You wanted to know which of the 12 crystals of space group P-62m has a bulk modulus of 399.22 GPa, within 9.00 GPa. Since the bulk modulus has to be calculated for one candidate at a time, I ran them one after another with MACE-MPA-0 in MACE.

Each candidate's volume per atom was already available from earlier calculations, and the table below lists them.

\begin{tabular}{lr}
\hline
candidate & volume per atom (Å³) \\
\hline
CoMoGe & 13.25 \\
TaMo2N3 & 10.30 \\
Sc6TiTe2 & 23.34 \\
Ni6SiGe2 & 11.62 \\
Ru6Si2Ge & 13.92 \\
BaLiP & 25.61 \\
NbGaP & 15.66 \\
Li6PtPb2 & 18.73 \\
Li18SbAs5 & 16.87 \\
HfMnB & 12.03 \\
CoMoSi & 12.37 \\
ZrPdSi & 16.57 \\
\hline
\end{tabular}

The choice was guided by earlier results for crystals of space group P-62m, where those with a larger volume per atom mostly have a lower bulk modulus.

To begin with I took ZrPdSi, which gave 152.12 GPa.

Being too low, the result pointed to a crystal with a smaller volume per atom. That was TaMo2N3, at 10.30 Å³, with a result of 404.77 GPa.

That makes this crystal the one being looked for, and the search stops here.